The question here was which of the 10 crystals of space group P4/mmm that contain oxygen reaches a maximum zone-centre phonon frequency without LO shift of 696 cm⁻¹ to within 7 cm⁻¹. I used PBEsol in the unnamed plane-wave code and calculated the candidates one after the other. For each candidate, the bulk modulus is known from earlier calculations, as shown in the following table.

\begin{tabular}{lr}
\hline
candidate & bulk modulus (GPa) \\
\hline
Ba2HfNbO6 & 177.1 \\
Ba2ZrPbO6 & 141.6 \\
KSrTi2O6 & 172.2 \\
Ba2InSbO6 & 133.9 \\
Sr2ScNbO6 & 161.6 \\
Ba2ScSbO6 & 142.4 \\
SrTi2PbO6 & 188.2 \\
SrMgO2 & 111.9 \\
Li6BrClO2 & 54.0 \\
Ca3MnO4 & 122.1 \\
\hline
\end{tabular}

I chose the next candidate based on earlier results for crystals of space group P4/mmm that contain oxygen, where a higher bulk modulus usually comes with a higher maximum zone-centre phonon frequency without LO shift.

For KSrTi2O6, the first candidate, I got a maximum zone-centre phonon frequency without LO shift of 730 cm⁻¹.

This was too high, so I chose a crystal with a lower bulk modulus next: Sr2ScNbO6, whose bulk modulus is 161.6 GPa. It gave 784 cm⁻¹.

For Sr2ScNbO6, the value went in the wrong direction, which shows that the bulk modulus alone does not decide the result. I kept on with the search. Because the result was too high, I looked for a lower bulk modulus and chose Ca3MnO4 at 122.1 GPa. I got 544 cm⁻¹.

I drew a straight line through my last two results, which reaches the target at a bulk modulus of roughly 147.1 GPa. I therefore chose Ba2ScSbO6, whose bulk modulus is 142.4 GPa, and got 704 cm⁻¹.

The straight line through the two most recent results meets the target at a bulk modulus of about 141.4 GPa. The nearest candidate still left was Ba2ZrPbO6 (141.6 GPa), which gave 693 cm⁻¹.

I took this crystal as the answer, having made five runs.